We screen 9 crystals of space group P-3m1 for a longitudinal speed of sound of 6.600 km/s, within 0.070 km/s, calculating one candidate after another with MACE-MPA-0 in MACE.

Each candidate's mean nearest-neighbour distance, as obtained in earlier calculations, is given in the table.

```
candidate  mean nearest-neighbour distance (Å)
YAl2BiO6                                  1.96
NiRh2                                     2.59
ZrHfTiN3                                  2.21
Al8InPb3                                  2.88
Re2WO9                                    1.90
ScAlCu2O4                                 1.91
ScIn3O6                                   2.15
Hf2GeO6                                   2.10
Co2NiCu3                                  2.50
```

Earlier results for crystals of space group P-3m1 show that those with a larger mean nearest-neighbour distance mostly have a lower longitudinal speed of sound, which guides the choice. We start with Hf2GeO6, which gives 6.191 km/s. The result is too low. Next is YAl2BiO6, whose mean nearest-neighbour distance is smaller (1.96 Å), giving 6.548 km/s. This is within tolerance of the target, 6.600 km/s, so this crystal is the one sought. The search took two runs.